### Screening crystals that contain sulfur by Young's modulus

Among 11 crystals that contain sulfur, the aim was to find one whose Young's modulus is 39.37 GPa, give or take 1.00 GPa. Each candidate was calculated in turn with SevenNet-l3i5+D3(BJ), using SevenNet 0.13.0. From earlier calculations, the formation energy of each candidate is as follows:

| candidate | structure | formation energy (eV/atom) |
|---|---|---|
| ScTaS6 | Pm | -1.13 |
| AlAgS2 | I-42d | -0.82 |
| LiGaSeS | I2_12_12_1 | -1.02 |
| Mg7ZnTeSeS6 | Cm | -1.28 |
| Hf2SnSe4S2 | Cm | -1.09 |
| In4Se3S | Pm | -0.52 |
| WMo3Te2SeS5 | Pm | -0.73 |
| In6Te5S | Cm | -0.32 |
| Al6Cd4SO12 | I-43m | -2.35 |
| TiSnSe3S | P3m1 | -0.78 |
| SiGeS4 | P-4m2 | -0.54 |

Past results for crystals that contain sulfur show the formation energy and Young's modulus moving in opposite directions for the most part, with a higher formation energy generally meaning a lower Young's modulus. That shaped the order of the search.

The search began with WMo3Te2SeS5, giving 54.91 GPa. That is too high, so the next candidate had a higher formation energy: In6Te5S, at -0.32 eV/atom. It gave 28.69 GPa. A straight line through the last two results puts the target at a formation energy of about -0.49 eV/atom. Of those left, In4Se3S comes nearest with -0.52 eV/atom, and it gave 32.23 GPa. That is too low, so the next candidate had a lower formation energy: SiGeS4, at -0.54 eV/atom. It gave 40.02 GPa. So this is the crystal in question, and the search ended after four runs.